### Selection of crystals of space group Cmmm by shear modulus

Which of 10 crystals of space group Cmmm has a shear modulus of 90.4 GPa, within 2.0 GPa? The shear modulus is calculated for one candidate at a time with PET-OMat-S in UPET 0.3.1. From earlier calculations, the candidates have the following mean nearest-neighbour distances.

| candidate | mean nearest-neighbour distance (Å) |
|---|---|
| Rb2Pt3Se2S2 | 2.72 |
| Al4NiPt2Ru | 2.57 |
| ZrTi2VSi4 | 2.59 |
| Sc2AlInN4 | 2.18 |
| Ta3VO8 | 2.02 |
| Hf4Tl2Sn | 2.89 |
| In3Ni2Ag | 2.69 |
| NbMn | 2.59 |
| TiTa4Al18W | 2.71 |
| Fe2Ni9Pt | 2.48 |

Candidates are selected according to a trend among crystals of space group Cmmm: earlier results show that a larger mean nearest-neighbour distance mostly goes with a lower shear modulus.

Sc2AlInN4 is taken first and gives 131.7 GPa. Too high, so the search turns to a larger mean nearest-neighbour distance, choosing Fe2Ni9Pt (2.48 Å), which gives 89.5 GPa. It is thus the crystal sought, found after two runs.